Using tblite with GFN1-xTB, a series of runs for SiGe (wurtzite) was made to locate the strain along [1-100] under uniaxial stress that gives a volume per atom of 23.264 Å³ to within 0.020 Å³. At -2, -1, 0, +1 and +2 %, and at no other setting, runs could be performed.

The search begins at -2 %, where the result is 22.940 Å³. Because stretching a crystal usually gives it more volume, a result that is too low points to 0 % as the next setting. That run gives 23.157 Å³.

From a straight line through the two most recent results, the target should be met at roughly +1.0 %. At +1 %, the nearest available setting, the result is 23.273 Å³. The result meets the target of 23.264 Å³ within the tolerance, which ends the search.

All runs described above are listed below in the order in which they were made.

| strain (%) | volume per atom (Å³) |
|---|---|
| -2 | 22.940 |
| 0 | 23.157 |
| 1 | 23.273 |